This section determines, by MS2 calculations in VASP 6.6.1, the biaxial strain in the (11-20) plane that brings the volume per atom of Mg3Sb2 (P-3m1) to 25.74 Å³ within 0.03 Å³. Only the settings -1, -0.5, 0, +0.5 and +1 % can be computed.

The search begins at 0 %, where the value obtained is 25.88 Å³. It is known that stretching a crystal usually gives it more volume. With the present value too high, the next run uses -1 % and gives 25.58 Å³. A straight line through the two most recent runs puts the target at roughly -0.47 %. The next run uses -0.5 %, the closest possible setting, and yields 25.73 Å³. The tolerance is met, and no further runs are needed. The search took three runs.